# Searching crystals of space group Cm for a chosen band gap

One by one, 9 crystals of space group Cm are calculated with PBEsol in SIESTA, with the goal of finding a band gap of 0.79 eV within 0.10 eV. All calculations start from crystal structures that were first relaxed with r2SCAN. The following table gives the mean atomic mass, already available for all candidates.

```
candidate,mean atomic mass (u)
Al2GaInSb4,91
Ga2SiGeO7,32
WMo2Si5Ge,65
MgGe2SnN4,43
In2SiGeO7,40
AlGaIn4N6,53
NbW4Mo2,146
Al2SiGeO7,24
Ge5SnC6,46
```

Among crystals of space group Cm, a higher mean atomic mass has mostly gone together with a smaller band gap in earlier results, and the search makes use of this.

The first candidate is Ge5SnC6, and its band gap comes out as 1.37 eV.

As the value is too high, the next candidate should have a higher mean atomic mass. For WMo2Si5Ge, with 65 u, the calculation gives 0.00 eV.

Fitting a straight line to the last two results places the target at a mean atomic mass of about 54 u. Among those left, AlGaIn4N6 with 53 u comes closest, and the calculation returns 0.70 eV.

That crystal meets the target within the tolerance, so the search concludes here, having taken three runs.